Matching a target effective electron mass within a set of crystals of space group Imm2

Out of 15 crystals of space group Imm2, which one has an effective electron mass of 0.35 mₑ, to within 0.04 mₑ? I calculated the candidates one by one with PBE in Quantum ESPRESSO.

From earlier calculations, the band gap of each candidate is already known:

| candidate | band gap (eV) |
|---|---|
| Ga5SbP4 | 0.5 |
| SrHfAl2O6 | 4.2 |
| Al2InN3 | 1.7 |
| Mg3TeSeS | 1.9 |
| SrZrAl2O6 | 3.5 |
| ZnCd4Se5 | 0.5 |
| MgZn2TeS2 | 1.1 |
| ZnCd4Te5 | 0.6 |
| AlGa2AsP2 | 1.5 |
| Hg4PbS5 | 0.7 |
| Si3SnO8 | 3.1 |
| YScInN3 | 1.2 |
| Cu3I2Br | 0.8 |
| MgZnPbS3 | 0.7 |
| Mg3Se2S | 2.6 |

Earlier results show that, for crystals of space group Imm2, those with a larger band gap mostly have a larger effective electron mass. The choice of candidates follows this. The first candidate, AlGa2AsP2, gives 0.11 mₑ. That is too low, so the next candidate should have a larger band gap: Mg3Se2S, with 2.6 eV. It gives 0.21 mₑ. A straight line through the last two results puts the target at a band gap of about 4.1 eV. Of the remaining candidates, SrHfAl2O6 is closest, at 4.2 eV, and it gives 1.18 mₑ. The linear estimate from the last two results is a band gap of roughly 2.8 eV. Si3SnO8, with 3.1 eV, is the closest of those left, and its result is 0.36 mₑ. That is within tolerance, so this crystal is the answer to the search.